The question is which of 12 films that contain iron reaches a net spin moment per atom of 2.00 μB, give or take 0.05 μB. Each candidate gets its own PBE calculation in VASP 6.6.1. The table below collects the density of states near the Fermi level of the candidates, as found in earlier calculations.

| candidate | crystal structure | film | DOS within 0.2 eV of the Fermi level (states/eV per atom) |
|---|---|---|---|
| Fe2Co5(100) | C2/m | 7.9 Å | 1.21 |
| FeCoB(010) | Pbcm | 7.5 Å | 0.95 |
| Fe2Ni3(001) | Immm | 19.0 Å | 0.95 |
| Ti2FeS4(001) | C2/m | 5.3 Å | 0.92 |
| FeCo2Pt3(010) | C2/m | 3.8 Å | 1.17 |
| FePd3(111) | Cu3Au type | 4.5 Å | 1.06 |
| Fe3Si(111) | Cu3Au type | 4.1 Å | 1.09 |
| AlFe6AsN2(100) | I-42m | 10.4 Å | 0.88 |
| NdFeSi(100) | P4/nmm | 4.1 Å | 2.80 |
| Fe5Ni4Pt(110) | Pmmm | 6.3 Å | 0.88 |
| Fe2Sb3As(010) | – | 13 Å, As at the surface | 0.63 |
| FeWMo(001) | – | 13 Å, W at the surface | 0.88 |

Here's a helpful pattern: among films that contain iron, the density of states near the Fermi level and the net spin moment per atom tend to rise together. A higher density of states near the Fermi level mostly means a larger net spin moment per atom.

We begin with Fe2Ni3(001) and get a net spin moment per atom of 1.46 μB. Since the result is below the target, we pick Fe2Co5(100) with its higher density of states near the Fermi level of 1.21 states/eV per atom. That gives 2.02 μB. So this is the crystal we were looking for.